Finding a crystal with a set minimum direct gap among crystals that contain sodium

This search covers 9 crystals that contain sodium. The target is a minimum direct gap of 4.358 eV, with a tolerance of 0.100 eV, and I calculate the candidates singly with LDA in Quantum ESPRESSO 7.5. All structures were relaxed beforehand with r2SCAN, and I kept them fixed for the calculations reported here.

The candidates are listed below with their known values of mean atomic mass.

```
candidate  structure  mean atomic mass (u)
NaCaP          P-62m                    31
NaSbO2          C2/c                    44
NaBF4           Cmcm                    18
Na2PtH6        Fm-3m                    27
NaIrS2         P-3m1                    70
NaTaO3         Fd-3m                    50
NaNO2           Imm2                    17
NaGeI3           R3m                    95
NaMoO3F       P2_1/m                    31
```

I used a trend from earlier results for crystals that contain sodium. Those with a higher mean atomic mass mostly have a smaller minimum direct gap.

The first calculation, for NaMoO3F, gives 3.241 eV. Since the result is too low, I moved to NaBF4, whose mean atomic mass is lower at 18 u. The result is 8.178 eV. A straight line through the last two results puts the target at a mean atomic mass of about 28 u. Of the remaining candidates, Na2PtH6 comes nearest (27 u), and it gives 4.105 eV. After three runs, I have not found the crystal I was looking for. From the results so far and the rule behind the search, it should have a mean atomic mass between 18 u and 27 u, but none of the candidates I have not yet tried falls in that range. The closest result was that of Na2PtH6, at 4.105 eV.